The task is to find a crystal with a density of states near the Fermi level of 0.581 states/eV per atom, within 0.020 states/eV per atom, among 12 crystals that contain indium. The density of states near the Fermi level of each candidate is computed separately with rSCAN in GPAW. The crystal structures were relaxed beforehand with PBEsol. The mean atomic mass is already known for each candidate:

```
candidate,mean atomic mass (u)
InAs (rock salt),95
In2SbP (R3m),96
In4Au (C2/m),131
InB3AsN3 (P3m1),33
ScIn3 (Cu3Au type),97
InNiSb2 (P-4m2),104
InCuTe2 (R-3m),108
InP (rock salt),73
In2O (Pn-3m),82
Li2InPd (F-43m),59
AlInSbN (P3m1),69
InAuSb2 (P3m1),139
```

Earlier results for crystals that contain indium show that those with a higher mean atomic mass mostly have a higher density of states near the Fermi level. This guides the choice of the next candidate.

1. A first calculation, for InB3AsN3, yields a density of states near the Fermi level of 0.140 states/eV per atom.
2. The result is below target, so a higher mean atomic mass is called for. InCuTe2 has 108 u and comes out at 0.586 states/eV per atom.

The search therefore ends with this crystal.